The question is which of 11 crystals that contain platinum reaches a Debye temperature of 321 K, with a tolerance of 5 K. r2SCAN calculations in the unnamed plane-wave code test one candidate at a time. The table lists the mean nearest-neighbour distance for each candidate, taken from earlier calculations.

| candidate | mean nearest-neighbour distance (Å) |
|---|---|
| NiPtW2 (Pmmm) | 2.608 |
| CrPd3Pt (Cm) | 2.734 |
| Co2Ni4Pt3 (C2/m) | 2.521 |
| NaPt2 (cubic Laves) | 2.807 |
| AuPt (R-3m) | 2.825 |
| TaPt4 (I4/m) | 2.772 |
| Al4Pt (I4/mmm) | 2.734 |
| NiPtAs4 (P2_1/c) | 2.414 |
| Cu2PtRh (P4mm) | 2.556 |
| Ti2VPt (Heusler) | 2.702 |
| CuPt8 (I4/mmm) | 2.714 |

For crystals that contain platinum, earlier results show that the Debye temperature is mostly lower when the mean nearest-neighbour distance is larger, so the next candidate is chosen with that in mind. The first calculation, for AuPt, gives 204 K. That is too low, so a crystal with a smaller mean nearest-neighbour distance comes next: Cu2PtRh, with 2.556 Å. It gives 339 K. By a straight line through the last two results, the target lies at a mean nearest-neighbour distance of roughly 2.592 Å. Next is NiPtW2 (2.608 Å), with a result of 319 K. This crystal meets the target within the tolerance, which ends the search.